A survey of crystals of two elements for a chosen refractive index

Calculations with r2SCAN in the unnamed code are used to identify which of 9 crystals of two elements reaches a refractive index of 2.51, within 0.04, by taking the candidates one at a time.

Before the search begins, it helps to recall the band gap of each candidate, which earlier calculations have already provided. These values are given in the following table.

```
candidate	structure	band gap (eV)
AlN	wurtzite	4.88
Al2O3	R-3c	7.14
MgTe	zinc blende	3.11
HfO2	P4_2/nmc	5.26
ZnSe	wurtzite	1.92
TiO2	rutile	2.22
SiSe2	P3_221	2.03
MgF2	rutile	8.07
La2Se3	P-3m1	2.16
```

In earlier results for crystals of two elements, a larger band gap has mostly been accompanied by a lower refractive index. We use this trend to decide which of the candidates to examine.

Taking Al2O3 first, we obtain 1.75.

Because the last value is too low, the next candidate should have a smaller band gap. MgTe, at 3.11 eV, is chosen and yields 2.23.

Being below the target, the result points toward a smaller band gap, so we calculate ZnSe (1.92 eV) and find 2.51.

Because this result meets the target of 2.51 within the tolerance, this crystal is the one the search was after.